The task is to find, among 13 crystals that contain tellurium, a crystal with a band gap of 1.83 eV to within 0.07 eV. Each candidate is calculated in turn with sX-LDA in VASP 6.6.1. The calculations start from structures that had already been relaxed with r2SCAN. The candidates and their known mean atomic mass are listed below.

| candidate | structure | mean atomic mass (u) |
|---|---|---|
| La2SbTe3 | P4/nmm | 130 |
| Zn3CdTe4 | Pmm2 | 102 |
| Cd3TeSeS | Imm2 | 96 |
| Cd2TeSe | P4/nmm | 108 |
| Zn3TeSeS | Imm2 | 72 |
| Hg3TeSeS | Imm2 | 140 |
| PdPt3Te5Se3 | R3 | 131 |
| Al2CuAgTe4 | I-4 | 92 |
| Pb2TeO5 | C2/m | 78 |
| Cd2HgTe3 | P3m1 | 135 |
| Zn2Cd2Te3Se | P3m1 | 102 |
| HgTe | P3_221 | 164 |
| Al2CuAgTe4 | Aem2 | 92 |

Previous results for crystals that contain tellurium suggest that their band gap mostly falls as the mean atomic mass rises, being smaller where the mean atomic mass is higher. This relation guided which candidates were tried.

Starting with Cd2HgTe3, the calculated band gap is 0.57 eV.

This is too low, so a crystal with a lower mean atomic mass comes next: Cd3TeSeS, whose mean atomic mass is 96 u. It gives 1.01 eV.

The value falls short of the target, so the next candidate has a lower mean atomic mass. This is Zn3TeSeS, with 72 u, and it gives 1.85 eV.

The search thus ends with this crystal as the one that was sought.